The task is to find the biaxial strain in the (0001) plane that brings the volume per atom of VAl3O6 (R3) to 9.01 Å³, within 0.02 Å³. Each run is a calculation with PET-OMat-S in UPET 0.3.1. The allowed settings are -3, -2, -1 and 0 %, and no others.

Step 1: run at 0 %. The value is 9.25 Å³.

Physics helps here: stretching a crystal usually gives it more volume. The current value is too high. So we move to -2 %. Its result is 9.00 Å³. The tolerance is met. The search took two runs.